This search covers 11 films with (010) faces. The target is an electron affinity of 1.26 eV, within 0.10 eV. RPBE calculations in VASP are run for one candidate at a time. Structural relaxation was done separately, using PBEsol. The band gap of each candidate is known from earlier calculations. The values are listed below.

```
candidate       crystal structure    film  band gap (eV)
PtGeO3(010)                    Cc  17.6 Å            0.5
Rb2S(010)                    Pnma  10.1 Å            1.5
InAlN2(010)                Pmc2_1  17.3 Å            1.1
Pb6SeS5(010)                 C2/m  18.9 Å            0.2
CaH2(010)                    Pnma   5.3 Å            3.1
Ge2SeS(010)                    Cm   7.7 Å            0.9
Ba2LaTaO6(010)               C2/m  12.1 Å            2.3
YTaO4(010)                 P2_1/c   7.4 Å            3.6
Nb2O5(010)                   Pmmn  12.9 Å            1.3
Sc3In2N5(010)                Immm   4.6 Å            1.1
HfO2(010)                  P2_1/c  10.4 Å            1.7
```

The choice of candidates follows a trend seen in earlier results for films with (010) faces. In these, a larger band gap usually comes with a smaller electron affinity.

The search begins with Pb6SeS5(010), which gives an electron affinity of 3.84 eV. This is too high. A crystal with a larger band gap is next: Ba2LaTaO6(010), with 2.3 eV. It gives 2.44 eV. The value is above the target. The next candidate needs a larger band gap. CaH2(010) has 3.1 eV and gives 1.20 eV. This crystal meets the requirement. The search ends after three runs.